The target is a formation energy of -0.559 eV/atom, with a tolerance of 0.090 eV/atom, among 14 crystals that contain titanium. Each candidate is calculated in turn with r2SCAN in VASP.

Listed below is the mean nearest-neighbour distance of the candidates, as found in earlier calculations.

```
candidate,structure,mean nearest-neighbour distance (Å)
Hf3Ti3Si4,Amm2,2.56
Ti2NbSiC2,P-6m2,2.24
TiPtSi2,Pmma,2.53
Ba2TiPbO6,P4/mmm,2.19
Ti3Ag,Pm-3n,2.64
HfTi2RuN4,P4mm,2.08
Ba2TiNbS6,P-3m1,2.65
Mg2Ti3GaO8,R-3m,1.99
ZrTi2NbB8,Cmmm,1.98
CaTiMoO6,P312,1.97
TiAlNiRu,P4mm,2.57
TiTaCN,R3m,2.16
ZrTiW2N4,I-4m2,2.15
HfTiN2,P4/mmm,2.20
```

The choice of candidates follows a pattern seen in earlier results for crystals that contain titanium: a larger mean nearest-neighbour distance mostly comes with a higher formation energy.

Starting with Ti2NbSiC2, the calculation gives -0.870 eV/atom.

Since the value is below the target, a candidate with a larger mean nearest-neighbour distance is chosen: TiPtSi2, at 2.53 Å. Its result is -0.591 eV/atom.

The search ends here, since this crystal meets the target of -0.559 eV/atom.